Question: which of the 13 films with (100) faces that contain oxygen has a work function of 4.31 eV, within 0.10 eV? I calculate the work function with PBEsol in Quantum ESPRESSO, one candidate at a time.

Table of mean nearest-neighbour distance for the candidates, taken from earlier calculations:

| candidate | crystal structure | film | mean nearest-neighbour distance (Å) |
|---|---|---|---|
| WMoO4(100) | Cmmm | 13.9 Å | 1.9416 |
| TaWO4(100) | Cmmm | 14.0 Å | 1.9728 |
| Mg3Zn2O5(100) | C2/m | 12.9 Å | 2.0097 |
| Sb2PClO(100) | P4/nmm | 5.8 Å | 2.4130 |
| IrO2(100) | rutile | 17.9 Å | 1.9529 |
| TaCrO4(100) | Cmmm | 6.5 Å | 1.8811 |
| BaSrRuO4(100) | I4mm | 3.9 Å | 2.1143 |
| TiRuO4(100) | Cmmm | 6.5 Å | 1.8704 |
| Ba2Mn2Se2OF2(100) | I4/mmm | 8.5 Å | 2.3613 |
| VGeO4(100) | Cmmm | 12.7 Å | 1.8278 |
| HfSiO(100) | P4/nmm | 8.2 Å | 2.2222 |
| RhO2(100) | rutile | 8.9 Å | 1.9360 |
| Ge5Te2O8(100) | – | 11 Å, Te at the surface | 2.0274 |

In earlier results for films with (100) faces that contain oxygen, mean nearest-neighbour distances and work functions mostly move in opposite directions, a larger mean nearest-neighbour distance with a smaller work function. That guides which candidate I try.

1. First candidate: Ge5Te2O8(100). Its work function comes out as 5.45 eV.
2. Too high. I switch to a larger mean nearest-neighbour distance, choosing HfSiO(100) at 2.2222 Å: 4.33 eV.

This is the crystal sought. Search finished after two runs.